The goal is a volume per atom of 22.884 Å³, within 0.050 Å³, for In3Ag (I4/mmm). The setting to adjust is the biaxial strain in the (001) plane, and each run uses PBEsol in GPAW 26.7.0. Runs can only be set up at the following settings: -2, -1, 0, +1 and +2 %.

The search begins at 0 %, which gives 22.361 Å³. So far the result is too low, and it is known that stretching a crystal usually gives it more volume. The search therefore continues with +1 % and obtains 22.637 Å³. From a linear estimate based on the last two runs, the target lies near +1.9 %. The closest setting we can use is +2 %, giving 22.908 Å³. That is close enough to 22.884 Å³ to lie within the tolerance, so the search stops after three runs.